### Selection of a crystal by band gap from crystals of three elements

We screen 13 crystals of three elements for a band gap of 1.48 eV, within 0.08 eV, calculating one candidate after another with PBEsol in the unnamed code. Earlier calculations provide the formation energies below for the candidates.

| candidate | formation energy (eV/atom) |
|---|---|
| SrAg2O2 (I4_1/amd) | -1.1676 |
| HfCdN2 (P3m1) | -0.8505 |
| Si3GeC4 (Cm) | 0.5639 |
| Ga3InTe4 (I-42m) | -0.1859 |
| TaIrO4 (P2_1/c) | -1.7875 |
| Al3AsP2 (P-4m2) | -0.5265 |
| CdAgN (P6_3/mmc) | 0.8768 |
| TaAgW2 (Cmm2) | 0.2031 |
| InAlN2 (P4/mmm) | -0.3184 |
| SrTi3O6 (P4/mmm) | -2.7662 |
| ZnBeS2 (I-42d) | -0.9616 |
| Ce3HfO8 (P4/mmm) | -3.4642 |
| NiCu2Pt (F-43m) | -0.0017 |

The choice is guided by earlier results for crystals of three elements: where the formation energy is higher, the band gap is mostly smaller.

Si3GeC4 comes first and gives 0.00 eV. This is too low, so a crystal with a lower formation energy is next: SrAg2O2, at -1.1676 eV/atom. It gives 1.51 eV. The result is within tolerance, and the search ends with this crystal after two runs.